I search for the strain along [010] under uniaxial stress that gives Si2Ge3Sn (Imm2) a density of 4.68 g/cm³ (tolerance 0.01 g/cm³), calculating with PBEsol in GPAW. The settings available to me are -3, -2, -1 and 0 %, and no others.

I start at 0 %, which gives 4.63 g/cm³.

The last result is too low, and stretching a crystal usually lowers its density. I therefore chose -2 % as the next setting. Result: 4.68 g/cm³.

The result matches the target of 4.68 g/cm³ closely enough, so I end the search.